Among 9 crystals of three elements, we look for a Young's modulus of 67.8 GPa, within 7.0 GPa, by computing one candidate at a time with SevenNet-l3i5 in SevenNet.

The following table collects the volume per atom of each candidate as obtained in earlier calculations.

| candidate | volume per atom (Å³) |
|---|---|
| K3SbO3 (I-43m) | 22.54 |
| SnSiO4 (P2) | 15.87 |
| Al3As3N8 (Pm) | 12.06 |
| TiV3O8 (C2/m) | 10.42 |
| GaNO4 (P3_221) | 10.68 |
| ReMoO6 (P4/mmm) | 13.88 |
| LaAl2B (P6_222) | 18.62 |
| PdPt3Ge4 (Pm) | 16.88 |
| CrFeTe2 (Pmma) | 20.36 |

The choice of candidates follows a trend seen in earlier results for crystals of three elements. In these, a larger volume per atom usually comes with a lower Young's modulus.

The search begins with GaNO4, which yields 83.0 GPa. The value exceeds the target. We therefore choose Al3As3N8, whose volume per atom is larger at 12.06 Å³, and obtain 187.2 GPa. The rule of thumb fails for Al3As3N8, whose result lies further from the target. The volume per atom alone thus does not determine the result, and we continue. Since the result is too high, the next candidate has a larger volume per atom. LaAl2B (18.62 Å³) gives 48.7 GPa. From a straight line through the two most recent results, the target corresponds to a volume per atom of about 17.72 Å³. The closest remaining crystal is PdPt3Ge4 (16.88 Å³), with a result of 70.8 GPa. The crystal thus meets the target of 67.8 GPa, and no further candidate is needed.